The thickness of a hydrogen-capped film with (11-20) faces is varied for Si3Sn (R3m). The aim is a band gap of 1.040 eV, with a tolerance of 0.030 eV. GPAW computes each run with PBE. We can run the calculation at 6.1, 8.1, 10.2 and 12.2 Å, and at no other setting.

We start at 8.1 Å. The result is 1.184 eV.

The value is too high. With one run, the direction is unclear. We add a run at 12.2 Å, with result 0.911 eV.

The runs at 8.1 Å and 12.2 Å lie on either side of the target. A run at 10.2 Å, between them, follows. It returns 1.028 eV.

The result is close enough to 1.040 eV. No further run is needed.